Share of As replaced by Sb required for a target transverse speed of sound in Al5As4P (Imm2)

The question was at which share of As replaced by Sb the transverse speed of sound of Al5As4P (Imm2) reached 3.06 km/s, within 0.03 km/s. It was answered with PBEsol calculations in VASP 6.6.1. Runs were available for 0, 25, 50, 75 and 100 %, and only for these.

The first run, at 25 %, gave 3.24 km/s.

Since the result was too high and a single run gave no direction, a second run followed at 0 %. The result was 3.43 km/s.

Taking a straight line through the previous two runs, the target lay at about 49 %. 50 % was the nearest setting available and gave 3.07 km/s.

This lay close enough to 3.06 km/s, and the search was ended after three runs.